Sought: the strain along [0001] under uniaxial stress that gives ZrSiC2 (R3m) a mean nearest-neighbour distance of 1.978 Å, within 0.001 Å. All runs were made with PET-MAD-S 1.6 in UPET 0.3.1. No settings other than -0.8, 0, +0.8 and +1.6 % were considered in the calculations.

The first run, at 0 %, gives 1.973 Å.

The next run used +0.8 %, which gave 1.978 Å. This setting was chosen on the side indicated by physics, since stretching a crystal usually moves its atoms apart and the preceding value was too low.

This value lies within the tolerance, so the search was concluded after two runs.